**Which of the crystals of space group Immm meets a target shear modulus**

Here we search 12 crystals of space group Immm for a shear modulus of 36.6 GPa, to within 5.0 GPa. Each candidate is calculated in turn with PBEsol, using VASP 6.6.1. The table below shows each candidate's mean nearest-neighbour distance, as found in earlier calculations.

\begin{tabular}{lr}
\hline
candidate & mean nearest-neighbour distance (Å) \\
\hline
Ca5Se4S & 2.89 \\
Ba2PdO3 & 2.23 \\
WB4 & 1.87 \\
K3Na2Cl5 & 2.91 \\
Ca2PdO3 & 2.07 \\
Hf3SiO8 & 1.91 \\
Mg6SiGe2 & 2.74 \\
NaO & 1.93 \\
Sr2PdO3 & 2.16 \\
Ag2Mo & 2.67 \\
Cs3BrCl2 & 3.46 \\
SiGe3O8 & 1.83 \\
\hline
\end{tabular}

In earlier results for crystals of space group Immm, a lower shear modulus mostly came with a larger mean nearest-neighbour distance, so the mean nearest-neighbour distance serves as a guide. We start with Sr2PdO3. Its shear modulus comes out at 62.8 GPa. The result is above the target. Moving to a larger mean nearest-neighbour distance, we try Ba2PdO3 (2.23 Å), which gives 47.6 GPa. That is too high, so a crystal with a larger mean nearest-neighbour distance is next: Ag2Mo, whose mean nearest-neighbour distance is 2.67 Å. It gives 39.5 GPa. This crystal fits the target, and the search ends here.